The biaxial strain in the (10-10) plane at which InTlN2 (P3m1) reaches a target mean nearest-neighbour distance

The question here is which biaxial strain in the (10-10) plane sets the mean nearest-neighbour distance of InTlN2 (P3m1) to 2.198 Å, within 0.001 Å, and we answer it with PBEsol calculations in GPAW 26.7.0. The available settings are -1, 0, +1 and +2 %, and no others.

We start at 0 % and obtain 2.182 Å. The value so far is too low. Since stretching a crystal usually moves its atoms apart, the next run moves to +2 %, which gives 2.198 Å. With this value inside the tolerance, no further run is needed.